The task is to find the strain along [100] under uniaxial stress at which Ag2PbO2 (C2/c) has a minimum direct gap of 2.73 eV, to within 0.01 eV. The calculations use HSE06@PBE in GPAW. All structures were first relaxed with PBE. Only then were the listed properties calculated, with a different method. For this question, results exist at -3, -2, -1 and 0 % only.

The first run, at 0 %, gives 2.70 eV. Run one used an extreme setting and fell short of the target. With only one direction left to try, -1 % came next and gave 2.74 eV. This meets the target within the tolerance, and the search stops after two runs. Exactly 2.73 eV would lie at about -0.75 %, according to an interpolation between the runs.